The aim is to find the strain along [010] under uniaxial stress that brings the minimum direct gap of LiAuTe (Fddd) to 1.781 eV, within 0.010 eV. We answer this with PBE in GPAW 26.7.0. The available settings are limited to -3, -1.5, 0, +1.5 and +3 %.

Our starting point is +3 %, with a result of 1.591 eV. Because the first run already sits at the end of the available range and its result is too low, the search continues on the one remaining side with +1.5 %, which yields 1.630 eV.

From a straight line through the two most recent runs, the target lies at roughly -4.3 %. At -3 %, the closest available setting, we find 1.782 eV. This satisfies the tolerance, and the search concludes.